# Determination of the biaxial strain in the (11-20) plane yielding a specified strain normal to the plane for Nb5VN6 (P-6m2)

A strain normal to the plane of 1.285 %, within 0.100 %, was sought for Nb5VN6 (P-6m2) by varying the biaxial strain in the (11-20) plane. All runs were performed with PBE in Quantum ESPRESSO 7.5. Runs are restricted to the settings -2, -1, +1 and +2 %.

At +1 %, the first calculation yielded -0.639 %.

The result up to this point was too low. This, together with the fact that a crystal that is stretched in a plane usually gets thinner across it, led to -1 % being calculated next, and 0.652 % was obtained.

By a linear estimate, the target is reached at about -2.0 %. The run at the nearest setting, -2 %, yielded 1.321 %.

The target of 1.285 % was thus met within the tolerance, and no further runs were made.